### Finding the biaxial strain in its plane that gives ZrNbTe2S2 (single layer) a chosen film height

At which biaxial strain in its plane does the film height of ZrNbTe2S2 (single layer) come to 3.75 Å, within 0.01 Å? This is answered with r2SCAN in VASP 6.6.1. The available runs are limited to -2.4, -1.2, 0, +1.2 and +2.4 %.

At 0 %, the first run gives 3.82 Å. The result is too high, but one run cannot show which way to move. A second run at +2.4 % gives 3.75 Å. With this, the target is reached. Two runs were needed in total.